Adjusting the biaxial strain in the (0001) plane to obtain a target mean nearest-neighbour distance for BN (wurtzite)

To locate the biaxial strain in the (0001) plane giving a mean nearest-neighbour distance of 1.5695 Å (within 0.0010 Å) for BN (wurtzite), a series of PBEsol calculations was run in Quantum ESPRESSO 7.5. The grid of settings comprised -0.75, 0, +0.75 and +1.5 % only.

At +1.5 %, the initial calculation yielded 1.5735 Å. The value obtained so far was too high. Since stretching a crystal usually moves its atoms apart, the next run used 0 %, which gave 1.5598 Å. A straight line through the last two runs reached the target at about +1.06 %. The nearest available setting was +0.75 %, which gave 1.5697 Å. The value was within the tolerance, and the search was complete after three runs.